Calculations with rVV10 in VASP 6.6.1 serve to find the biaxial strain in the (001) plane that brings the volume per atom of AlGa2B2N5 (Imm2) to 8.99 Å³, to within 0.02 Å³. Calculations are available only at -3.6, -2.4, -1.2 and 0 %, so the answer must be chosen from these settings.

Starting at 0 % gives 9.13 Å³. The value so far is too high. Since stretching a crystal usually gives it more volume, the next run uses -1.2 %, which gives 8.99 Å³. This meets the target of 8.99 Å³ within the tolerance, and no further runs are needed.